Finding a crystal with a set ionisation energy among films that contain sodium

We are looking among 11 films that contain sodium for one with an ionisation energy of 4.5 eV, to within 0.2 eV. Each candidate is calculated separately with r2SCAN in GPAW. For each candidate, the band gap is known from earlier calculations and is given in the following table.

```
candidate       crystal structure    film  band gap (eV)
NaCl(001)               rock salt  14.0 Å           5.92
NaBrO3(001)                 P2_13   6.7 Å           4.86
KNaTe(001)                   Pnma   4.6 Å           2.33
Na2PdC2(11-20)              P-3m1   8.9 Å           0.85
NaBF4(100)                   Cmcm   3.4 Å           8.69
NaSbO3(100)                  Pnma  11.0 Å           1.54
Na3PN2O6(010)                Imm2  15.7 Å           2.74
NaAlGe(100)                P4/nmm   8.3 Å           0.19
RbNaF2(110)                P4/mmm  10.6 Å           5.29
Na2S(111)            antifluorite   7.5 Å           2.95
Na3Bi(0001)              P6_3/mmc   4.8 Å           0.57
```

Earlier results for films that contain sodium show that those with a larger band gap mostly have a higher ionisation energy. We use this to guide the choice among the candidates.

1. For KNaTe(001), the first candidate, the ionisation energy is 3.3 eV.
2. That is too low, so next we take a crystal with a larger band gap: Na2S(111), whose band gap is 2.95 eV. It gives 4.2 eV.
3. The result is below the target. We move to a larger band gap and pick NaBrO3(001) (4.86 eV), which gives 7.1 eV.

No crystal was found in this search. The rule we followed, read together with the values calculated so far, puts the band gap of the wanted crystal between 2.95 eV and 4.86 eV. We have no untried candidate in that interval, so the search stops. Of everything computed, Na2S(111) came nearest, with 4.2 eV.